I looked for the biaxial strain in the (001) plane at which the volume per atom of PdPtSiGe (Pm) hits 15.54 Å³ (tolerance 0.01 Å³), using PBEsol in GPAW 26.7.0. Runs are only available at 0, +0.5, +1 and +1.5 %.

Starting at 0 %: 15.39 Å³.

Stretching a crystal usually gives it more volume. With the current value too low, that points to +1 %, and the run there gives 15.54 Å³.

That meets the target of 15.54 Å³ within the tolerance, so no further runs are needed.